It is asked at which share of Te replaced by S the density of KLiTe (P4/nmm) reaches 2.10 g/cm³, within 0.06 g/cm³. The question is answered by calculations with PBEsol in Quantum ESPRESSO. The settings open to calculation are restricted to 0, 25, 50, 75 and 100 %.

A first calculation is made at 25 %, giving 3.06 g/cm³. Because the value is too high and the direction of the required change is not yet known, a second calculation is performed at 50 %. The result is 2.77 g/cm³. The last step went in the right direction but not far enough, so the next run is made at 75 %. It gives 2.45 g/cm³. A further step in the same direction is needed, and the run at 100 % gives 2.07 g/cm³. This value lies within the tolerance of the target, so the search is concluded after four runs.